The aim is a mean nearest-neighbour distance of 2.9850 Å (tolerance 0.0005 Å) for CdPb3Se4 (C2/m), to be reached by varying the biaxial strain in the (100) plane. Calculations use PBE in CP2K 2026.2. Only the settings -1.5, 0, +1.5 and +3 % are admissible for the calculations.

We start at 0 % and obtain 2.9796 Å. The value obtained so far is too low. It is known that stretching a crystal usually moves its atoms apart, so the search moves to +3 % and obtains 2.9862 Å. The target lies between the results at 0 % and +3 %, so +1.5 % is next. It gives 2.9850 Å. No further adjustment is required, as this result meets the tolerance.